Among crystals of three elements, a crystal with the wanted density

The question for this entry: which of 12 crystals of three elements has a density of 4.2 g/cm³, within 0.1 g/cm³? We calculate the density with WC in GPAW, one candidate at a time. For every candidate we already know the mean atomic mass. It is listed below.

| candidate | mean atomic mass (u) |
|---|---|
| Li3ICl2 (I4/mmm) | 36.4 |
| Ga2CdSe4 (P-42m) | 81.1 |
| AlIn3As4 (P-43m) | 83.9 |
| AlInAs2 (P-4m2) | 72.9 |
| Rb2SnBr6 (Fm-3m) | 85.5 |
| ZnCdSe2 (P3m1) | 83.9 |
| AlBP2 (P-4m2) | 24.9 |
| HfSi3C4 (Amm2) | 38.8 |
| LaAlO3 (cubic perovskite) | 42.8 |
| MgAl2S4 (spinel) | 29.5 |
| AlIn3P4 (P-4m2) | 61.9 |
| Al3AsP2 (I-4m2) | 36.3 |

Earlier results for crystals of three elements show that those with a higher mean atomic mass mostly have a higher density. We use this to guide the choice among the candidates. First up is AlIn3As4, with a result of 5.2 g/cm³. Above target, so we go to AlIn3P4, whose mean atomic mass is lower at 61.9 u. Result: 4.3 g/cm³. The result lies within the tolerance, so this crystal is the one we wanted.